### Nb2O5 (Pmmn): choosing the biaxial strain in the (010) plane to reach a target density

The question here is at which biaxial strain in the (010) plane the density of Nb2O5 (Pmmn) reaches 4.319 g/cm³, within 0.006 g/cm³. We answer it with SevenNet-0+D3(BJ) calculations in SevenNet. We can run the calculation at 0, +0.75, +1.5 and +2.25 %, and at no other setting.

Our starting point is 0 %, which gives 4.355 g/cm³. The result so far is too high, and stretching a crystal usually lowers its density. On that basis the search continues with +0.75 %, which returns 4.317 g/cm³. Since this is within the tolerance, we stop here. An interpolation between the runs suggests that exactly 4.319 g/cm³ lies at about +0.711 %.